Finding the biaxial strain in the (001) plane for a set minimum direct gap in KNbO3 (cubic perovskite)

The task is to find the biaxial strain in the (001) plane that brings the minimum direct gap of KNbO3 (cubic perovskite) to 2.139 eV, within 0.005 eV. Each run uses PBEsol in VASP. Runs are possible at 0, +0.75, +1.5 and +2.25 % only.

At 0 %, the first calculation gives 2.166 eV. The first result, from a setting at the end of the range, lies above the target. The remaining settings all lie on one side, and the search picks +0.75 % from them. This run returns 2.136 eV.

This meets the target of 2.139 eV within the tolerance, so no further run follows. Between the runs, interpolation gives about +0.675 % for exactly 2.139 eV.